# How the biaxial strain in its plane sets the electron affinity of MoTe2 (single layer)

This section asks which biaxial strain in its plane gives MoTe2 (single layer) an electron affinity of 4.16 eV, within 0.02 eV. Each run is a PBE calculation in CP2K. The calculations are limited to a fixed set of settings, namely 0, +1.2, +2.4 and +3.6 %.

Our first run is at 0 % and gives 3.90 eV. Next came +2.4 %, which gave 4.17 eV. It was chosen because the first run, made at the outermost setting, had produced a value that was too low, leaving only the settings on one side. That is within the tolerance, so the search stops here. By interpolation between the runs, 4.16 eV itself corresponds to about +2.31 %.